# Which share of Se replaced by Te gives GeSe (single layer) the wanted ionisation energy

At which share of Se replaced by Te does the ionisation energy of GeSe (single layer) reach 4.53 eV, within 0.02 eV? We answer this with PBEsol calculations in SIESTA. Runs are restricted to 0, 50, 75 and 100 %, and no other settings can be requested.

Starting at 75 %, the result is 4.22 eV. This falls short of the target. A run at 50 % is needed to see which way to go, and it yields 4.30 eV. The last step went the right way but not far enough, so the next run is at 0 %. It gives 4.52 eV. That is close enough to the target of 4.53 eV, and no further runs are needed.